The aim is to find the share of As replaced by P that brings the volume per atom of Ga3In3SbAs5 (Pm) to 26.1 Å³, to within 0.1 Å³. Calculations use PBE in VASP. The available settings are 0, 20, 60, 80 and 100 %, and runs are limited to these.

Starting at 20 %, the calculation yields 27.1 Å³. That is too high, and one run does not show which way to go, so a second run follows at 60 %. It gives 26.1 Å³. Since this falls within the tolerance, no further run is needed.